## Identification of a crystal with a given minimum direct gap among crystals that contain mercury

The question is which of 8 crystals that contain mercury has a minimum direct gap of 1.12 eV, within 0.05 eV. The minimum direct gap is calculated for one candidate at a time with r2SCAN+rVV10 in VASP 6.6.1. The crystal structures had previously been relaxed with PBE+D3(BJ). The table below gives the known mean atomic mass of every candidate.

```
candidate	structure	mean atomic mass (u)
HgI2	P4_2/nmc	151.46
HgIBr	P-4m2	135.80
Hg2IO	C2/c	136.02
CdHgBr4	C2/m	105.44
HgF2	rutile	79.53
CdHgI4	P-4m2	136.77
HgO	P3_221	108.29
Hg3Bi2S2Cl8	C2/m	91.16
```

Within crystals that contain mercury, those with a higher mean atomic mass have in earlier results mostly shown a smaller minimum direct gap. The next candidate is chosen with this in mind. The search begins with HgO. Its minimum direct gap is 1.53 eV. The value lies above the target. Choosing a higher mean atomic mass, the next candidate is HgIBr at 135.80 u, giving 1.14 eV. With this result the search among the crystals is complete, after two runs.